## Finding a target ionisation energy among films that contain germanium

The question was which of 11 films that contain germanium had an ionisation energy of 7.808 eV, within 0.100 eV. It was answered by LDA calculations in Quantum ESPRESSO, one candidate after another.

Earlier calculations had already given the band gap for every candidate, as shown in the following table.

```
candidate	crystal structure	film	band gap (eV)
Si2GeSn(100)	Pmma	6.0 Å, H-capped	0.7
CsAgGeCl6(111)	–	11 Å, Ag at the surface	1.4
ZnGeN2(100)	Pna2_1	10.8 Å	1.1
Ge3N4(0001)	P6_3/m	7.7 Å	0.9
Si2GeC(11-20)	P3m1	3.4 Å	0.6
GeSn2C(11-20)	R3m	3.9 Å	0.5
GeO2(101)	rutile	9.6 Å	1.2
SiGe(001)	Pmma	5.5 Å, H-capped	1.7
CsLiGeCl6(111)	–	11 Å, Li at the surface	1.8
Ge3C(11-20)	P3m1	8.9 Å	0.2
Si2Ge5C(11-20)	P3m1	9.4 Å	0.2
```

The choice of the next candidate was guided by earlier results for films that contain germanium: in these, a larger band gap was mostly found together with a higher ionisation energy. GeSn2C(11-20) was taken as the first candidate. Its ionisation energy was 4.768 eV. Being too low, this pointed to a crystal with a larger band gap. The choice was CsLiGeCl6(111), with 1.8 eV, and it gave 7.830 eV. This crystal met the target of 7.808 eV and was therefore the one sought.